Among 8 crystals that contain titanium, one with a formation energy of −0.5632 eV/atom, within 0.0400 eV/atom, is sought. Calculations use rev-vdW-DF2 in VASP 6.6.1, one candidate per run. The candidates and their mean nearest-neighbour distances, from earlier calculations:

| candidate | structure | mean nearest-neighbour distance (Å) |
|---|---|---|
| TiMnS2Br2 | Pmm2 | 2.47 |
| TiTaRhRu | P4mm | 2.65 |
| TiSnTe2Se2 | Pm | 2.67 |
| Ti4SeS7 | P3m1 | 2.43 |
| TiWO4 | I-4m2 | 1.96 |
| TiReTe4 | P-6m2 | 2.74 |
| TiSn2Se4S2 | P3m1 | 2.63 |
| Ti2Te2C | I4/mmm | 2.38 |

Among crystals that contain titanium, a larger mean nearest-neighbour distance has mostly gone with a higher formation energy in earlier results. The search uses this to choose candidates.

Starting with TiMnS2Br2, the calculated formation energy is −1.1592 eV/atom. TiSnTe2Se2 follows, chosen for its larger mean nearest-neighbour distance of 2.67 Å. Result: −0.5405 eV/atom. That meets the target within the tolerance. This crystal is the one sought, and the search ends here.